### MnSe (I-4m2): finding the right biaxial strain in the (110) plane for a target mean nearest-neighbour distance

So for MnSe (I-4m2), we're looking for the biaxial strain in the (110) plane where the mean nearest-neighbour distance comes out at 2.499 Å, within 0.001 Å. The runs are PBE, done in VASP. We can't pick any setting we like. We can run at -3.6, -2.4, -1.2 and 0 %, and only there.

Let's begin at 0 %. We get 2.516 Å. The last value was too high. We know stretching a crystal usually moves its atoms apart. That tells us the side to search. -1.2 % is next, and it gives 2.510 Å. Put a straight line through those two points. The target sits at roughly -3.4 %. We run -3.6 %, the nearest setting, and get 2.499 Å. Close enough to 2.499 Å. We can stop.